### Identifying which of the crystals of space group R3 that contain oxygen meets a set band gap

This search looked for a crystal among 13 crystals of space group R3 that contain oxygen whose band gap was 1.864 eV to within 0.100 eV. Each candidate was calculated separately with SCAN in VASP. Before these calculations, the structures had been relaxed with PBE. Values of mean atomic mass, available in advance for all candidates, are listed here.

| candidate | mean atomic mass (u) |
|---|---|
| Li2HfMoO6 | 38 |
| Al3GaO6 | 25 |
| ScGaIn2O6 | 44 |
| Al2SnPbO6 | 48 |
| Y2AlGaO6 | 37 |
| LuYAl2O6 | 41 |
| NaLiTaNbO6 | 40 |
| ScFeBi2O6 | 61 |
| ScIn3O6 | 49 |
| AlFe2BiO6 | 44 |
| KLi2Ta2Nb2AgO12 | 45 |
| ScAl2InO6 | 31 |
| LiTaNbAgO6 | 48 |

The choice was guided by earlier results for crystals of space group R3 that contain oxygen: in most of them, a higher mean atomic mass came with a smaller band gap.

1. The search began with KLi2Ta2Nb2AgO12, whose band gap came out as 2.710 eV.
2. Since the last result exceeded the target, ScIn3O6 was tried next, as its mean atomic mass of 49 u was higher. It gave 2.503 eV.
3. The last two results, joined by a straight line, suggested a mean atomic mass of about 61 u. The next run was therefore for ScFeBi2O6, at 61 u, and gave 1.827 eV.

This crystal was within the tolerance of the target, and the search ended after three runs.